## Finding a target band gap among crystals of three elements

Which of 15 crystals of three elements has a band gap of 5.7 eV, within 0.2 eV? The band gap is calculated for one candidate at a time, with mBJ in VASP 6.6.1. Each crystal structure was first relaxed with PBE, then used in these calculations.

For every candidate, the mean atomic mass is known in advance:

| candidate | mean atomic mass (u) |
|---|---|
| LuInO3 (C2/m) | 68 |
| ZnCdTe2 (P3m1) | 108 |
| SrZrO3 (Pnma) | 45 |
| InSbTe3 (Cc) | 124 |
| Si3SnO8 (C2) | 28 |
| SnPbO3 (Amm2) | 75 |
| Y3TaO7 (Cmcm) | 51 |
| BiFeO3 (R3c) | 63 |
| NaCrO2 (C2/m) | 27 |
| ScInN2 (R-3m) | 47 |
| Zn3SO2 (Imm2) | 43 |
| SiSnC2 (P6_3mc) | 43 |
| Sn4SeS7 (R3m) | 65 |
| LiTaO3 (C2/c) | 47 |
| Cd2As2O7 (C2/m) | 44 |

A rule from earlier results applies to crystals of three elements. Those with a higher mean atomic mass mostly have a smaller band gap. So the mean atomic mass guides the choice.

1. The search begins with Y3TaO7. It gives 4.6 eV.
2. This falls short. A lower mean atomic mass should help, so Si3SnO8 is tried. Its mean atomic mass is 28 u, its result 5.8 eV.

The result matches 5.7 eV within the tolerance. The search among the crystals stops here.